# Search among crystals that contain indium for a given effective hole mass

One candidate at a time, r2SCAN calculations in GPAW are used to find which of 14 crystals that contain indium reaches an effective hole mass of 0.27 mₑ, to within 0.02 mₑ.

The table below lists the minimum direct gap for each candidate, as obtained in earlier calculations.

| candidate | structure | minimum direct gap (eV) |
|---|---|---|
| Sc2AlInN4 | P4mm | 0.84 |
| AlIn3P4 | P-43m | 1.69 |
| AlIn2SbP2 | Imm2 | 0.69 |
| In3Ru | P4_2/mnm | 0.77 |
| Al3In2As4P | Cm | 1.56 |
| Y2In3BN6 | Cm | 1.09 |
| Ga5In2As7 | Cm | 0.55 |
| ZnInAsSe | R3m | 0.63 |
| Al4In2P5N | Cm | 0.31 |
| YScIn2N4 | Pm | 1.60 |
| Al2In4Sb3As3 | C2 | 0.63 |
| Ga3InAs4 | Amm2 | 0.42 |
| YInN2 | C2/m | 1.84 |
| In4As3P | I-42m | 0.33 |

Earlier results for crystals that contain indium show that those with a larger minimum direct gap mostly have a larger effective hole mass. This trend, which holds for crystals that contain indium, was used to guide the choice.

Y2In3BN6 is calculated first: 1.15 mₑ. The value exceeds the target. A smaller minimum direct gap is chosen, that of Al4In2P5N (0.31 eV), giving 0.27 mₑ. The crystal sought is therefore this one. No further candidates were examined.